Using PBE in CP2K, we went through 8 crystals that contain osmium one candidate at a time, looking for one with a Debye temperature of 442.1 K, within 10.0 K. Below, the candidates are listed together with their known mean atomic mass.

| candidate | structure | mean atomic mass (u) |
|---|---|---|
| RuOsAs4 | P2/m | 98.5 |
| OsP2 | Pnnm | 84.1 |
| LaYMgOs | F-43m | 110.6 |
| OsSe2 | Pnnm | 116.1 |
| TiOsTe | half-Heusler | 121.9 |
| OsO3 | ReO3 type | 59.6 |
| OsAs2 | Pnnm | 113.4 |
| AlOs2Mo | Heusler | 125.8 |

We are guided by earlier results for crystals that contain osmium, in which a higher mean atomic mass mostly came with a lower Debye temperature. For OsAs2, the first candidate, we obtain 421.5 K. This is too low, so we turn to a crystal with a lower mean atomic mass: RuOsAs4, whose mean atomic mass is 98.5 u. It gives 437.5 K. This is close enough to 442.1 K to satisfy the tolerance, and we take this crystal as the result.